Calculations with MACE-MPA-0 in MACE 0.3.16 determine the pressure at which Al3Ni9C (P4/mmm) has a density of 7.48 g/cm³, to within 0.02 g/cm³. Runs are available only at 0, 3, 6 and 9 GPa.

The search begins at 0 GPa, with a result of 7.16 g/cm³. Current result: too low. Because pressure raises the density, the search moves to 3 GPa. Result: 7.28 g/cm³. By a linear estimate the target lies at about 8.0 GPa. The next run is at the nearest available setting, 9 GPa: 7.49 g/cm³. The target is 7.48 g/cm³, and this result is within tolerance. The search ends after three runs.